# Finding the strain along [100] under uniaxial stress at which Al4CuPtIr2 (Pm) reaches a chosen transverse strain

Calculations with PBE in VASP are used to find out which strain along [100] under uniaxial stress brings the transverse strain of Al4CuPtIr2 (Pm) to 0.551 %, to within 0.070 %. It should be kept in mind that runs are possible only at -2, -1, +1 and +2 %.

The value at -1 %, the first setting tried, is 0.375 %. The current result is too low. From physics it is known that a crystal that is stretched in one direction usually shrinks across it. Following this, the next run used -2 % and gave 0.739 %. The search ends without a match. The results for -2 % and -1 % bracket the target of 0.551 %, but both are outside the tolerance, and there is no setting between them. The nearest result is 0.375 %, from -1 %. Drawing a straight line between the two results gives an estimate of about -1.5 % for the target.